I looked for the thickness of a film with (10-10) faces at which the minimum direct gap of GaInCu2O4 (P-3m1) hits 0.689 eV (tolerance 0.010 eV), using PBE in GPAW. The structures were relaxed with PBEsol beforehand. Runs are only available at 5.4, 8.2, 10.9 and 13.6 Å.

At 8.2 Å the result is 0.788 eV. Too high. With one point the direction is unclear, so a second run at 10.9 Å gives 0.748 eV. Right direction, but not far enough, so next is 13.6 Å: 0.684 eV. That is close enough, so the search stops after three runs.

For reference, here are all the runs in the order they were made.

```
thickness (Å)  minimum direct gap (eV)
8.2                              0.788
10.9                             0.748
13.6                             0.684
```